Which of 11 films with (11-20) faces that contain nitrogen has a band gap of 2.236 eV within 0.100 eV? To answer this, candidates were calculated one after another using PBE as implemented in VASP 6.6.1.

The mean nearest-neighbour distance of each candidate, as known from earlier calculations, is listed in the table below.

| candidate | crystal structure | film | mean nearest-neighbour distance (Å) |
|---|---|---|---|
| TaMoN2(11-20) | P6_3/mmc | 5.8 Å | 2.07 |
| Ga2PN(11-20) | P3m1 | 3.6 Å | 1.96 |
| ZrHfCN(11-20) | P3m1 | 8.0 Å | 2.18 |
| NbMoCN(11-20) | P3m1 | 8.8 Å | 2.11 |
| AlBN2(11-20) | – | 9 Å, N at the surface | 1.60 |
| In2PN(11-20) | P3m1 | 7.8 Å | 2.23 |
| HfTaN2(11-20) | P-6m2 | 4.6 Å | 2.05 |
| CrN(11-20) | WC type | 9.4 Å | 1.97 |
| BN(11-20) | wurtzite | 7.6 Å | 1.50 |
| Ga2In2SbAsN2(11-20) | – | 8 Å, Sb at the surface | 2.12 |
| AlGaPN(11-20) | P3m1 | 5.2 Å | 2.00 |

Among films with (11-20) faces that contain nitrogen, a larger mean nearest-neighbour distance has in earlier results mostly gone with a smaller band gap. The selection of candidates was guided accordingly. We began with AlBN2(11-20), obtaining a band gap of 2.469 eV. Since the result is too high, a candidate with a larger mean nearest-neighbour distance was selected, namely Ga2PN(11-20) (1.96 Å), which gives 2.278 eV. This is the crystal sought, identified after two runs.